## Tuning the mean nearest-neighbour distance of Cu2AsCl (P3m1) by pressure

This search concerns Cu2AsCl (P3m1): which pressure gives a mean nearest-neighbour distance of 2.328 Å, within 0.002 Å? Each run is a PBEsol calculation in GPAW. We can only run the calculations at 0, 1.5, 3 and 4.5 GPa.

The search opens with a run at 0 GPa, which gives 2.351 Å. The value so far is too high. Since pressure usually brings the atoms closer together, we move to 1.5 GPa, which gives 2.338 Å.

A straight line through the last two runs reaches the target at about 2.7 GPa. The nearest available setting is 3 GPa, which gives 2.327 Å. The value lies within the tolerance of the target, so no further runs are needed.